Out of 12 crystals that contain indium, which one has a bulk modulus of 96.29 GPa, within 7.00 GPa? We calculate bulk modulus one candidate at a time with PBE in the unnamed code.

The table below collects the formation energy of the candidates, as found in earlier calculations.

| candidate | structure | formation energy (eV/atom) |
|---|---|---|
| In2Ag3BiO6 | C2/m | −0.9388 |
| Zr3InN4 | Pm-3m | −1.0930 |
| In4AsPO10 | P1 | −1.5945 |
| Al5InSbAs3P2 | P1 | −0.4154 |
| AlIn2N3 | Cm | −0.3265 |
| InRuSn4 | I4/mcm | −0.0194 |
| In4AuPt | R-3m | −0.3591 |
| InAg3O2 | Pmma | −0.1787 |
| InMo3Te3 | P6_3/m | −0.2462 |
| In2HgS4 | P-42m | −0.4548 |
| Al3InO6 | R-3 | −2.5404 |
| YInB2N4 | Cm | −0.4022 |

In crystals that contain indium, the trend from earlier results is that the bulk modulus is mostly lower where the formation energy is higher. We'll let that guide the choice.

The first candidate is Al5InSbAs3P2, which gives 64.63 GPa.

Since the result is below the target, we pick In2Ag3BiO6 with its lower formation energy of −0.9388 eV/atom. That gives 100.02 GPa.

That's within the tolerance of the target, so we have found our crystal.